**Which of the crystals that contain phosphorus has the wanted estimated Vickers hardness**

Which of 11 crystals that contain phosphorus has an estimated Vickers hardness of 4.1 GPa, within 0.2 GPa? The estimated Vickers hardness is calculated for one candidate at a time with PET-OMat-S in UPET.

The table lists the bulk modulus of every candidate, taken from earlier calculations.

```
candidate	structure	bulk modulus (GPa)
AlGa4InAs3P3	P1	64.5
Al3AsP2	Imm2	77.0
AlIn4As3P2	R3m	54.3
Ga7Sb3P4	R3m	56.7
AlGaIn2AsP3	Pmm2	64.3
Ga5Sb4P	R3m	47.8
Al2AsP	Pm	73.9
Ga3B2P5	R3m	98.8
In6SbAsP4	Pm	50.5
AlIn3P4	P-43m	64.9
GaB4P5	Cm	128.3
```

The choice of candidate follows a pattern seen earlier for crystals that contain phosphorus. Where the bulk modulus is higher, the estimated Vickers hardness is mostly higher as well. Starting with AlGa4InAs3P3, we obtain an estimated Vickers hardness of 5.8 GPa. The last value is too high. A lower bulk modulus points to AlIn4As3P2, at 54.3 GPa, which gives 4.4 GPa. The last two results, joined by a straight line, reach the target at a bulk modulus of about 52.1 GPa. Next comes In6SbAsP4, the closest left at 50.5 GPa, which gives 4.2 GPa. This result lies within the tolerance, which identifies the crystal being searched for.